For H2C3S2 (P2_1/c), I searched for the pressure that sets its lattice parameter a to 6.8448 Å, within 0.0200 Å, using r2SCAN+D3(BJ) in the unnamed code. I could only run the calculations at 0, 2, 4, 6 and 8 GPa, so the answer has to come from those settings.

The first calculation, at 0 GPa, comes out at 7.2567 Å. So far the value was too high. It is well established that pressure usually shortens the lattice parameters, so the next setting to try was 4 GPa, and it gave 6.9703 Å.

A straight line through the last two runs reaches the target at about 5.8 GPa. The nearest setting available is 6 GPa, and it gives 6.8961 Å. Drawing a straight line through the last two results, I expect the target near 7.4 GPa. I ran the closest available setting, 8 GPa, and got 6.8399 Å. This is within the tolerance, so the search is over.